For 15 crystals of space group P4mm, the task is to find one whose elastic constant C44 equals 52.30 GPa within 4.00 GPa, by calculating the elastic constant C44 of single candidates in UPET with PET-OMat-S.

For each candidate, the volume per atom has been obtained in earlier calculations. These values are listed here.

| candidate | volume per atom (Å³) |
|---|---|
| CaZrNi6B | 12.87 |
| Al3CoNiRu | 12.47 |
| Na2Al2SiPb | 23.97 |
| Hf2Si2PI | 19.46 |
| TiNiPtRu | 14.05 |
| TaNbCr2N2 | 11.29 |
| NbAlCuRh | 14.46 |
| Mn2Fe2Ni5Pt | 12.09 |
| Ru4SbP | 15.53 |
| BaHfAl4Au4 | 20.64 |
| CsY2AsC | 34.86 |
| MnNi3Pt4 | 13.67 |
| Fe2CoNi2Pt5 | 13.60 |
| Mn3CoNiPd | 13.05 |
| Ba2Pd4As3P | 22.37 |

For crystals of space group P4mm, earlier results indicate that the elastic constant C44 is mostly lower where the volume per atom is larger. The candidates are chosen on this basis.

Ba2Pd4As3P was calculated first and yielded 21.73 GPa. As the last result is too low, Hf2Si2PI, with a smaller volume per atom (19.46 Å³), was calculated next and gave 50.47 GPa. The result lies within the tolerance, and the crystal is taken as the one that was looked for.